**The pressure at which K3ICl2 (P-6m2) attains a given effective hole mass**

The pressure is sought at which K3ICl2 (P-6m2) has an effective hole mass of 0.814 mₑ, within 0.010 mₑ, using calculations with PBE in FLEUR. The calculations start from structures relaxed earlier with LDA. Calculations are available only at 0, 2, 4, 6 and 8 GPa.

The initial run at 0 GPa yields 0.997 mₑ.

The value from the first run, made at an extreme setting, exceeds the target. With the search thus confined to one side, 4 GPa follows and gives 0.813 mₑ.

The search thus ends after two runs, the target of 0.814 mₑ being met within the tolerance.

By interpolation between the runs, the setting for exactly 0.814 mₑ is about 3.98 GPa.